At which strain along [100] under uniaxial stress does the minimum direct gap of ScGaN2 (P-4m2) reach 4.124 eV, within 0.010 eV? This is answered here by calculations with GLLB-SC in GPAW 26.7.0. Structural relaxation was done beforehand, with PBEsol. For reference, the available settings are 0, +1.5, +3 and +4.5 %, and no others.

We begin at 0 %, which gives 4.308 eV.

A value above the target at the outermost setting leaves settings on one side only. The next, +1.5 %, yields 4.220 eV.

A straight line through the last two runs reaches the target at about +3.1 %. The nearest available setting is +3 %, which gives 4.122 eV.

This falls within the tolerance, so the search is complete.